Finding the wanted Young's modulus among crystals that contain carbon

Using PET-OMAD-S in UPET, we calculate the Young's modulus of 10 crystals that contain carbon one at a time until one lies within 10.0 GPa of 92.8 GPa. Previous calculations provide the formation energy of each candidate. The table lists them.

```
candidate   structure  formation energy (eV/atom)
NbSiC2            R3m                        0.11
TaSi5C6            R3                       −0.07
Hf3TiC4          Pmmm                       −0.95
SiSnPbC            Pm                        0.87
HfW3C4          P-43m                        0.29
Si4Ge2SnC3         Cm                        0.24
Li4AlGa3C4      P-43m                        0.05
HfTaNb2C4       I-4m2                       −0.76
Si7GeC2            Cm                        0.14
Zr2Hf2CN3        C2/m                       −1.76
```

The search is guided by earlier results for crystals that contain carbon: where the formation energy is higher, the Young's modulus is mostly lower.

1. The first candidate is NbSiC2. Its Young's modulus comes out as 205.8 GPa.
2. This is too high, so the next candidate has a higher formation energy: HfW3C4, with 0.29 eV/atom. It gives 96.7 GPa.

With this result the target of 92.8 GPa is met, and the search among the crystals is complete.